Let's search 12 films that contain oxygen for one whose ionisation energy comes to 5.483 eV, within 0.100 eV, calculating one candidate at a time with PBE in GPAW. We can write down the mean nearest-neighbour distance for each candidate, since earlier calculations already give it:

| candidate | crystal structure | film | mean nearest-neighbour distance (Å) |
|---|---|---|---|
| Al2O3(10-11) | R-3c | 4.0 Å | 1.744 |
| CuBiSeO(100) | P4/nmm | 4.0 Å | 2.245 |
| Si5S2O8(001) | – | 9 Å, S at the surface | 1.678 |
| RbClO3(11-20) | R3m | 12.1 Å | 1.812 |
| Cd2SnO4(010) | Pbam | 5.1 Å | 2.106 |
| TiO2(001) | Pnma | 9.1 Å | 1.862 |
| SiGeN2O(100) | P2_1 | 9.7 Å | 1.700 |
| LuYO3(11-20) | P3m1 | 5.5 Å | 2.129 |
| Zr3Ti2O10(100) | – | 9 Å, Ti at the surface | 1.973 |
| YTaO4(010) | C2/c | 16.6 Å | 1.957 |
| NbAlO4(010) | Cmmm | 9.9 Å | 1.919 |
| Cd2As2O7(110) | C2/m | 11.1 Å | 1.818 |

Earlier results for films that contain oxygen show that those with a larger mean nearest-neighbour distance mostly have a lower ionisation energy, so we use that to choose.

Our first calculation is for Zr3Ti2O10(100), which comes to 5.991 eV.

The result exceeds the target, and the search turns to a larger mean nearest-neighbour distance. The choice is LuYO3(11-20), at 2.129 Å, which yields 3.905 eV.

Below the target. Next is Cd2SnO4(010), whose mean nearest-neighbour distance is smaller at 2.106 Å, giving 5.636 eV.

So this is where the search ends up after three runs. From the results so far and the rule we used to steer it, the crystal we want should have a mean nearest-neighbour distance between 2.106 Å and 2.129 Å, with 5.483 eV as the goal. None of the candidates we haven't tried yet falls inside that range. The closest result was for Cd2SnO4(010), at 5.636 eV.